**Searching films that contain germanium for a chosen ionisation energy**

Which of 11 films that contain germanium has an ionisation energy of 7.80 eV, within 0.10 eV? The ionisation energy is calculated for one candidate at a time with PBE in VASP. Before choosing, we collect what is already known. Earlier calculations provide the mean nearest-neighbour distance for each candidate:

| candidate | crystal structure | film | mean nearest-neighbour distance (Å) |
|---|---|---|---|
| GeSnO4(100) | Cmmm | 13.1 Å | 1.929 |
| Si3GeO8(100) | Cmmm | 9.1 Å | 1.761 |
| Sc2GeTe2Se2(100) | Imm2 | 5.7 Å | 2.635 |
| Ge2Sb2Te5(010) | Cm | 6.1 Å | 2.769 |
| SiGeO4(100) | C2 | 4.2 Å | 1.665 |
| Si2GeN4(010) | P2_1/m | 7.5 Å | 1.715 |
| GeSn2Te2Se(11-20) | P3m1 | 4.3 Å | 2.791 |
| TiPtGe(110) | half-Heusler | 10.6 Å | 2.541 |
| Sr3Cd3Ge3Te8S4(100) | – | 13 Å, S at the surface | 2.653 |
| ZnGeN2(100) | Pna2_1 | 13.8 Å | 1.879 |
| GeO2(001) | Pa-3 | 4.8 Å | 1.846 |

Earlier results for films that contain germanium show that those with a larger mean nearest-neighbour distance mostly have a lower ionisation energy. This rule guides the choice of the next candidate.

Candidate 1 is GeSn2Te2Se(11-20), with a calculated ionisation energy of 4.75 eV.

The result is below the target. The next choice is a crystal with a smaller mean nearest-neighbour distance: GeO2(001), at 1.846 Å. It gives 7.50 eV.

Linear estimate from the last two results: mean nearest-neighbour distance about 1.743 Å. The nearest remaining candidate, Si3GeO8(100) at 1.761 Å, gives 7.74 eV.

The result lies within the tolerance around the target, which makes this crystal the answer to the search.